# Which value of the biaxial strain in the (11-20) plane brings SiC (P6_3mc) to the wanted volume per atom

To see where the volume per atom of SiC (P6_3mc) comes to 10.75 Å³ within 0.03 Å³, I varied the biaxial strain in the (11-20) plane and calculated each case with MACE-MPA-0 in MACE. I can't choose the setting freely. The runs can be done at -1, 0, +1 and +2 % and at no other values.

At +2 %, the first result was 10.92 Å³. The last result was too high, and since stretching a crystal usually gives it more volume, 0 % was the sensible next setting. That run gave 10.58 Å³. Following a straight line through the last two results, I expected the target near +1.0 %. So I tried +1 %, the nearest setting, and got 10.75 Å³. With 10.75 Å³ at +1 %, the target of 10.75 Å³ is met. Altogether that was three runs.